Selecting among films that contain cadmium by ionisation energy

Which of 12 films that contain cadmium reaches an ionisation energy of 6.234 eV, within 0.100 eV? Candidates are calculated one after another with HSE06 in VASP. The calculations used structures previously relaxed with PBE. The table lists the band gap of every candidate, taken from earlier calculations.

\begin{tabular}{lrrr}
\hline
candidate & crystal structure & film & band gap (eV) \\
\hline
CdHg2Te2S(11-20) & P3m1 & 9.1 Å & 1.561 \\
CdS(10-10) & P6\_3mc & 10.9 Å & 2.099 \\
Cs2CdCl4(100) & I4/mmm & 10.8 Å & 4.435 \\
CdSe(110) & zinc blende & 13.1 Å & 1.997 \\
CdSbS2Cl(001) & Pnma & 19.2 Å & 1.638 \\
BaCd2TeC(11-20) & P3m1 & 8.8 Å & 1.200 \\
Cd3SeS2(11-20) & P3m1 & 8.5 Å & 2.493 \\
CdSO4(100) & Pmn2\_1 & 9.9 Å & 4.621 \\
Cd2AsBr(11-20) & P3m1 & 9.0 Å & 1.519 \\
KCdCl3(010) & Pnma & 8.1 Å & 5.070 \\
CdPbTeSe(11-20) & R3m & 6.5 Å & 2.278 \\
MgZnCdO3(001) & – & 9 Å, Cd at the surface & 1.446 \\
\hline
\end{tabular}

In earlier results for films that contain cadmium, the band gap and the ionisation energy mostly rise together. A candidate with a larger band gap is therefore expected to have a higher ionisation energy. Candidate one, CdSbS2Cl(001), yields 5.946 eV. CdSe(110) follows, chosen for its larger band gap of 1.997 eV. Result: 6.273 eV. That meets the target within the tolerance. This crystal is the one sought, and the search ends here.